## Finding the strain along [100] under uniaxial stress that gives TaNb3P4 (C2) a target mean nearest-neighbour distance

Using PBEsol in Quantum ESPRESSO, we seek the strain along [100] under uniaxial stress for which the mean nearest-neighbour distance of TaNb3P4 (C2) comes to 2.5049 Å, allowing a tolerance of 0.0009 Å. Only the settings -1.5, -1, -0.5 and 0 % were available for the calculations, and any answer must be drawn from them.

We begin at 0 %, which yields 2.5138 Å. The value so far was too high. Because stretching a crystal usually moves its atoms apart, the next run used -0.5 %, which gave 2.5122 Å.

The last step went the right way but not far enough, so the next run is at -1.5 %, further on. It gives 2.4960 Å. From the last two runs, a linear estimate puts the target at roughly -0.95 %. At -1 %, the closest setting available, the result is 2.5048 Å. This meets the target of 2.5049 Å within the tolerance, and the search stops.